The question here is which pressure gives Co4NiSi10 (Immm) a density of 5.294 g/cm³, within 0.010 g/cm³, and we settled it with LDA calculations in CP2K. The available runs are restricted to 0, 2, 4 and 8 GPa, and intermediate settings were not computed.

At 0 GPa, the starting point, the result is 5.196 g/cm³.
So far the result is too low. Because pressure raises the density, the search continued with 4 GPa and obtained 5.298 g/cm³.
The target, 5.294 g/cm³, is thus reached within the tolerance after two runs, and the search ends.